Our aim was to tune the biaxial strain in the (111) plane until the minimum direct gap of Rb3NaMg4F12 (Im-3m) came within 0.01 eV of 6.59 eV. All runs were done in GPAW with PBE. Our choice was restricted to the settings we could actually run, which were 0, +0.75, +1.5 and +2.25 %.

The run at 0 % comes out at 6.67 eV.

The value from the first run, at the extreme setting, was too high. With only one direction left to go, we moved on to +0.75 %. This run gave 6.60 eV.

This meets the target of 6.59 eV within the tolerance, which ends the search.